Which of 11 crystals of space group P3m1 that contain phosphorus has a bulk modulus of 65.52 GPa, within 1.00 GPa? The bulk modulus is calculated for one candidate at a time, with LDA in CP2K 2026.2.

We start from known values of the volume per atom. Earlier calculations give them for all candidates, as listed below.

```
candidate,volume per atom (Å³)
InBAsP,18.71
AlGaInP3,21.48
Al2AsP,21.14
AlGa2SbP2,22.38
ZrPCl,21.99
GaBP2,15.30
Ga3AsP2,20.52
Al3AsP2,20.75
In6As5P,27.19
AlGaSbP,23.71
Al3SbAsP,23.41
```

For crystals of space group P3m1 that contain phosphorus, earlier results link the volume per atom and the bulk modulus. A larger volume per atom mostly means a lower bulk modulus. The choice of candidates follows this rule. Al3SbAsP is the first candidate. It gives 70.23 GPa. Since the value is too high, we move to a larger volume per atom. The candidate is AlGaSbP (23.71 Å³), which gives 66.20 GPa. This crystal meets the target. The search took two runs.